For YScInN3 (Imm2), the biaxial strain in the (001) plane giving a minimum direct gap of 1.370 eV (within 0.020 eV) is determined by a series of PBEsol runs in Quantum ESPRESSO. Calculations are available for -2.4, -1.6, -0.8 and 0 % only.

A first run at 0 % gives 1.460 eV.

Since the value at the extreme setting was already too high, the search is limited to the settings on one side. -0.8 % is tried next and gives 1.368 eV.

The target of 1.370 eV is met within the tolerance, and the search is stopped.